One candidate at a time, calculations with PBEsol in Quantum ESPRESSO determine the change in volume per atom until one of 10 mercury-doped crystals gives 1.5 % within 0.1 %. Earlier calculations provide the distance to the site's neighbours of every candidate. The table shows these values.

| candidate | crystal structure | defect | mean distance to neighbours (Å) |
|---|---|---|---|
| InCuSe2 | I-42d | Hg-doped, cell of 32 atoms | 2.6447 |
| GaAlN2 | C222 | Hg-doped, −1.5% biaxial strain in the (110) plane, cell of 32 atoms | 2.1860 |
| CsCdF3 | cubic perovskite | Hg-doped, cell of 35 atoms | 2.2961 |
| Al2Ga3InN6 | P3m1 | Hg-doped, cell of 48 atoms | 2.2003 |
| BN | wurtzite | Hg-doped, cell of 36 atoms | 1.9967 |
| CsAlO2 | I4_1/amd | Hg-doped, −1% biaxial strain in the (001) plane, cell of 32 atoms | 2.1727 |
| GaInCu2Se4 | I-4 | Hg-doped, cell of 32 atoms | 2.6243 |
| LaIn5Rh | P4/mmm | Hg-doped, cell of 28 atoms | 3.2785 |
| Cd2TeSe | R3m | Hg-doped, cell of 28 atoms | 2.7516 |
| Na3AgO | Pm-3m | Hg-doped, cell of 35 atoms | 3.3372 |

Earlier results for mercury-doped crystals show that those with a larger distance to the site's neighbours mostly have a smaller change in volume per atom. This guides the choice of candidates.

The search starts with Hg-doped InCuSe2, whose change in volume per atom comes out at -0.2 %. The value is too low, so Hg-doped Al2Ga3InN6, with a smaller distance to the site's neighbours of 2.2003 Å, comes next and gives 1.5 %. The search ends here, after two runs, with this crystal as the answer.